Worked example: the strain along [110] under uniaxial stress at which Ba2ZrTiO6 (P4/mmm) reaches a given band gap

Worked exercise: using revTPSS in VASP 6.6.1, determine the strain along [110] under uniaxial stress for which the band gap of Ba2ZrTiO6 (P4/mmm) equals 1.907 eV to within 0.004 eV. Only the settings -1.5, 0, +1.5 and +3 % can be computed. Intermediate values are not available.

A first calculation at 0 % yields 1.899 eV.

We are below the target, but with only one point we cannot say which way to move. A run at +1.5 % gives 1.851 eV.

This was a step in the wrong direction. A run at -1.5 %, on the other side, returns 1.909 eV.

This lies within the tolerance, so we are finished after three runs.